The strain along [11-20] under uniaxial stress giving a mean nearest-neighbour distance of 2.012 Å ± 0.004 Å for LiTiSnBiO6 (R3) is sought. Runs are made with r2SCAN in the unnamed plane-wave code. Only the settings 0, +0.75, +1.5 and +2.25 % are available for calculation.

The first run is made at +0.75 %. Result: 2.001 Å. The value is below the target. A second run at 0 % is made to find the direction and gives 2.019 Å. The results for the neighbouring settings 0 % and +0.75 % enclose the target of 2.012 Å, but neither lies within the tolerance, so no suitable setting was found. The nearer of the two is 0 %, which gave 2.019 Å. Interpolating linearly, the target is reached at about +0.29 %.